At which strain along a shortest lattice vector under uniaxial stress does HfSnSe4 (single layer) have a work function of 5.956 eV, to within 0.008 eV? Calculations with PBE in VASP are used to answer this. The available settings are -2, -1, 0, +1 and +2 %, and runs at settings in between are not possible.

A first run at −1 % comes out at 5.809 eV. Since the value is too low and a single run gives no direction, 0 % is tried next, with a result of 5.887 eV. Following a linear estimate from the last two results, the target lies near +0.9 %, so the next run is at +1 %. It gives 5.936 eV. Not far enough yet. Continuing in the same direction to +2 % gives 5.957 eV. This lies within the tolerance, so the search ends here. For exactly 5.956 eV, the interpolated setting is about +1.95 %.